Tuning KScZr2O6 (Pmm2) to a target density by way of the pressure

The question is at which pressure the density of KScZr2O6 (Pmm2) comes to 4.51 g/cm³, within 0.02 g/cm³. It is settled by PBEsol calculations run in VASP 6.6.1. Runs are possible only at 0, 3, 6 and 12 GPa.

A first calculation at 0 GPa yields 4.25 g/cm³.

Pressure raises the density. With the current value too low, that points to 6 GPa, which gives 4.51 g/cm³. Target reached within the tolerance after two runs, so no further runs are needed.